Calculations with r2SCAN in VASP, one candidate at a time, are to find which of 12 crystals of space group R3m that contain sulfur has a transverse speed of sound of 2.35 km/s within 0.06 km/s.

For all candidates, the mean atomic mass is known in advance:

```
candidate   mean atomic mass (u)
Sn4S7O                        60
MgCd3Se2S2                    73
ScCdPS                        55
GaHgSbS                      106
InCdPS                        73
AgSbS2                        73
MgS                           28
MgHg3Se2S2                   106
CrAgS2                        56
Cd2TeS                        96
Mg2TeS                        52
AlCdPS                        51
```

Since earlier results for crystals of space group R3m that contain sulfur mostly pair a higher mean atomic mass with a lower transverse speed of sound, the search is steered accordingly.

For ScCdPS, the first candidate, the transverse speed of sound comes out as 1.99 km/s.

Since the result is too low, AlCdPS is taken next, with its lower mean atomic mass of 51 u. It gives 2.97 km/s.

Since the result lies above the target, the next candidate should have a higher mean atomic mass. The choice is Mg2TeS (52 u), giving 2.34 km/s.

With this value inside the tolerance, the search is complete after three runs.